### Searching among crystals of space group P2_1/m that contain sulfur for a crystal with a target minimum direct gap

Out of 8 crystals of space group P2_1/m that contain sulfur we seek one whose minimum direct gap is 3.37 eV to within 0.04 eV, computing the minimum direct gap for one candidate at a time with PBE+D3(BJ) in Quantum ESPRESSO 7.5.

The formation energy of each candidate is known from earlier calculations and is listed in the table below.

```
candidate  formation energy (eV/atom)
AuSO3                           -0.39
SbSI                            -0.51
AgSO3                           -0.55
CuSO3                           -0.55
BiSbS3                          -0.42
In2SeS                          -0.53
SnSeS                           -0.45
NaHS                            -0.79
```

Earlier results for crystals of space group P2_1/m that contain sulfur show that those with a higher formation energy mostly have a smaller minimum direct gap. This guides the choice of the next candidate.

AgSO3 is calculated first, and its minimum direct gap is 1.47 eV. Since the value is too low, the next crystal should have a lower formation energy. The choice is NaHS, at -0.79 eV/atom, and it yields 3.35 eV. The result matches the target of 3.37 eV within the tolerance, and this crystal is the one sought. The search ends after two runs.